For Al5GaSbAs3P2 (Cm), we seek the share of Al replaced by Zn that yields a lattice parameter c of 9.603 Å to within 0.004 Å, by means of r2SCAN calculations in VASP 6.6.1. The settings considered here are limited to 0, 6.67, 10 and 20 %.

A first run is performed at 6.67 % and gives 9.654 Å. The value is too high. Since one run alone does not show which way to proceed, a further run is made at 20 %, which yields 9.683 Å. As the last step went the wrong way, a run on the other side, at 0 %, is made. This yields 9.601 Å. With 9.601 Å at 0 %, the target is met after three runs.